## Screening crystals that contain magnesium for a target transverse speed of sound

Among 12 crystals that contain magnesium, we want one with a transverse speed of sound of 1.741 km/s, accepting a deviation of up to 0.060 km/s. The candidates are run one by one with PET-OMat-S+D3(BJ) in UPET.

For each candidate, the volume per atom is known from previous calculations, as listed below.

| candidate | structure | volume per atom (Å³) |
|---|---|---|
| Mg4Te3Se | P-43m | 31.072 |
| MgCd6Hg5Te6S6 | P31m | 29.833 |
| Mg2ZnAl3Sb3Te3 | Cm | 30.188 |
| Mg8Te7Se | Pmm2 | 32.043 |
| K2MgMnF6 | C2/m | 14.067 |
| Mg5Cd6HgTe6S6 | P31m | 28.845 |
| CaMg2S3 | P-3m1 | 18.769 |
| Mg2Hg2Se3S | Fmm2 | 26.638 |
| Na2MgSe2 | Ibam | 24.408 |
| Mg5TeSeS3 | Imm2 | 24.833 |
| Mg3Te2Se | P3m1 | 30.503 |
| SrCa2MgSi2 | Pmc2_1 | 25.517 |

A useful guide comes from earlier results for crystals that contain magnesium: where the volume per atom is larger, the transverse speed of sound is mostly lower.

Our first calculation was for K2MgMnF6. Its transverse speed of sound is 2.928 km/s. Too high. We therefore moved to a larger volume per atom and took Na2MgSe2, with 24.408 Å³. It yields 1.872 km/s. A linear estimate from the two most recent results gives a volume per atom of about 25.691 Å³. The nearest remaining crystal is SrCa2MgSi2, with 25.517 Å³, and it gives 3.139 km/s. Against the rule of thumb, SrCa2MgSi2 takes us further from the target. Clearly the volume per atom is not the only factor. Since the value is too high, we picked Mg4Te3Se, which has a larger volume per atom of 31.072 Å³. The result is 1.712 km/s. With this value inside the tolerance, the search is complete and this crystal is the answer.